Calculations with SevenNet-l3i5 in SevenNet are used to find the biaxial strain in the (0001) plane at which the density of Zr2HfPb3O9 (P3m1) comes to 7.99 g/cm³, within 0.02 g/cm³. The available runs cover -1.5, 0, +1.5 and +3 % and nothing in between.

The search opens at 0 %, where the result is 8.27 g/cm³. So far the result is too high, and stretching a crystal usually lowers its density. That points the search toward +3 %, where the value becomes 7.98 g/cm³. With the target reached within the tolerance, no further runs are needed. In total the search took two runs.